This search goes through 8 crystals of two elements to find one with a Young's modulus of 59.01 GPa, within 8.00 GPa. The Young's modulus is calculated with PBE in SIESTA, one candidate at a time. Earlier calculations give the volume per atom of each candidate, listed in the table below.

<table>
<tr><th>candidate</th><th>volume per atom (Å³)</th></tr>
<tr><td>NbMo (CsCl type)</td><td>16.895</td></tr>
<tr><td>AlCo (CsCl type)</td><td>11.653</td></tr>
<tr><td>MnF2 (P4_2/mnm)</td><td>13.568</td></tr>
<tr><td>RbF (CsCl type)</td><td>20.262</td></tr>
<tr><td>MnPt3 (Cu3Au type)</td><td>15.185</td></tr>
<tr><td>Na2S (P6_3/mmc)</td><td>20.749</td></tr>
<tr><td>CdPt3 (Cu3Au type)</td><td>16.507</td></tr>
<tr><td>Na2Se (P6_3/mmc)</td><td>23.347</td></tr>
</table>

Earlier results for crystals of two elements show that those with a larger volume per atom mostly have a lower Young's modulus. We can use this to guide the choice.

To start, we calculate Na2Se and obtain 17.91 GPa. This is too low, so a crystal with a smaller volume per atom is taken next: Na2S, with 20.749 Å³. It gives 30.11 GPa. Next, we draw a straight line through the last two results. It meets the target near a volume per atom of 14.595 Å³, so we take MnPt3, the closest remaining candidate at 15.185 Å³, and get 228.46 GPa. A straight line through the last two results puts the target at a volume per atom of about 19.938 Å³. Among the crystals left, RbF comes nearest (20.262 Å³), and it gives 53.28 GPa. That value is close enough to the target of 59.01 GPa, and this crystal is the one the search was after. It took four runs.